# The mean nearest-neighbour distance across crystals of the CsCl type that contain gold and how to hit a target

This section looks for a crystal among 10 crystals of the CsCl type that contain gold whose mean nearest-neighbour distance is 2.683 Å, give or take 0.020 Å. Candidates are calculated one by one with PET-MAD-S 1.6 in UPET. Below we list the mean atomic mass, which is already available for all candidates.

```
candidate	mean atomic mass (u)
ScAu	121.0
CdAu	154.7
MgAu	110.6
RbAu	141.2
BeAu	103.0
YAu	142.9
LaAu	167.9
LiAu	102.0
AuPd	151.7
AuSn	157.8
```

The choice is guided by earlier results for crystals of the CsCl type that contain gold: those whose mean atomic mass is higher mostly have a mean nearest-neighbour distance that is larger.

Starting with AuSn, the calculation gives 3.038 Å. Since the result is above the target, the next candidate should have a lower mean atomic mass. We pick RbAu (141.2 u), which gives 3.524 Å. Contrary to expectation, RbAu takes us further from the target. The mean atomic mass is evidently not the whole story, and the search continues. With the result above the target, we try LiAu, whose mean atomic mass of 102.0 u is lower. Its result is 2.691 Å. With 2.691 Å, LiAu reaches the target of 2.683 Å, after three runs.